# Using strain along [010] under uniaxial stress to steer HfTi2CrN4 (Cmmm) toward a chosen transverse strain

At which strain along [010] under uniaxial stress does the transverse strain of HfTi2CrN4 (Cmmm) reach 0.11 %, within 0.02 %? We answer this with PET-OMat-S calculations in UPET. We can only run the calculations at -1, -0.5, +0.5 and +1 %.

The first run, at +1 %, gives -0.21 %. Our value is too low, and a crystal that is stretched in one direction usually shrinks across it. The search therefore moves to -0.5 %, where we get 0.11 %. The value lies within the tolerance of the target, so no further runs are needed.